The question here is at which pressure the mean nearest-neighbour distance of Al5Cu (Pmmn) reaches 2.6550 Å, within 0.0010 Å. We'll answer it with r2SCAN calculations in VASP. We can only run it at 0, 1.5, 3 and 4.5 GPa, so those are the settings to pick from.

Our first run is at 0 GPa, and it comes out at 2.6826 Å.

The value so far is too high, and we know that pressure usually brings the atoms closer together. That points us to 1.5 GPa, which gives 2.6727 Å.

A straight line through the last two runs hits the target at about 4.2 GPa. The nearest setting we can use is 4.5 GPa, which gives 2.6550 Å.

This is close enough to 2.6550 Å, within the tolerance, so the search is done after three runs.